This search looks among 10 crystals of space group Pm that contain nitrogen for one with an effective electron mass of 0.817 mₑ, within 0.030 mₑ. Candidates are calculated one by one with PBE in VASP. Before these calculations, the structures had been relaxed with PBEsol.

We start from known values of the minimum direct gap. Earlier calculations give them for all candidates, as listed below.

```
candidate  minimum direct gap (eV)
GeSn2N4                      0.524
HfGe2N4                      1.611
Sc2GaBN4                     1.863
GaIn2BN4                     0.758
Y2GaBN4                      1.902
Al5B3N8                      3.856
YAlGa2N4                     1.854
HfSn2N4                      0.793
HfSi4GeN8                    2.901
Al2GaBN4                     3.699
```

For crystals of space group Pm that contain nitrogen, earlier results link the minimum direct gap and the effective electron mass. A larger minimum direct gap mostly means a larger effective electron mass. The choice of candidates follows this rule.

For YAlGa2N4, the first candidate, the calculated effective electron mass is 0.189 mₑ. This is too low, so the next candidate has a larger minimum direct gap: Al5B3N8, with 3.856 eV. It gives 0.846 mₑ. This matches the target of 0.817 mₑ. The search stops with this crystal.